## Screening films with (0001) faces for a given maximum atomic spin moment

Which of these 8 films with (0001) faces has a maximum atomic spin moment of 0.740 μB, within 0.070 μB? We calculate the maximum atomic spin moment with LDA in GPAW, one candidate at a time. For each candidate, the density of states near the Fermi level is known from previous calculations. We list these values first.

```
candidate,crystal structure,film,DOS within 0.2 eV of the Fermi level (states/eV per atom)
NiPd(0001),–,"8 Å, Pd at the surface",1.36
Li2Mn(0001),–,"15 Å, Mn at the surface",0.78
Fe3Ge(0001),P6_3/mmc,8.1 Å,1.21
FeNi(0001),–,"8 Å, Fe at the surface",1.15
MnW3(0001),R-3m,5.3 Å,0.85
Ni(0001),–,"8 Å, Ni at the surface",1.94
NiCu(0001),–,"8 Å, Cu at the surface",1.19
Mn3Ga(0001),P6_3/mmc,6.1 Å,1.35
```

Earlier results for films with (0001) faces show that those with a higher density of states near the Fermi level mostly have a smaller maximum atomic spin moment. We use this to guide the choice. For FeNi(0001), our first candidate, the calculation gives 2.121 μB. The result is above the target, so the next candidate should have a higher density of states near the Fermi level. We take NiPd(0001), whose density of states near the Fermi level is 1.36 states/eV per atom, and get 0.769 μB. That is within the tolerance, so this crystal is the one we wanted.